Among 10 crystals of space group R-3m we look for a crystal whose minimum direct gap is 0.84 eV to within 0.10 eV. Each candidate is calculated separately with r2SCAN+D3(BJ), using VASP.

The table below gives the volume per atom of every candidate, taken from earlier calculations.

```
candidate  volume per atom (Å³)
Al4C3                      11.3
MgGeN2                      9.3
Sb2S3                      24.2
KLaO2                      18.3
LiSbSe2                    22.5
Bi2Te3                     34.9
La2GeCl2                   30.6
Cd2I3Cl                    34.0
La2GeBr2                   33.5
La2GeI2                    37.6
```

For crystals of space group R-3m, earlier results suggest that a larger volume per atom usually comes with a smaller minimum direct gap, so the choice follows that trend. The first candidate is Sb2S3. Its minimum direct gap comes out as 0.54 eV. Since the value falls short of the target, we turn to a crystal with a smaller volume per atom, LiSbSe2 (22.5 Å³). Its result is 0.86 eV. This crystal is the one sought, and the search ends.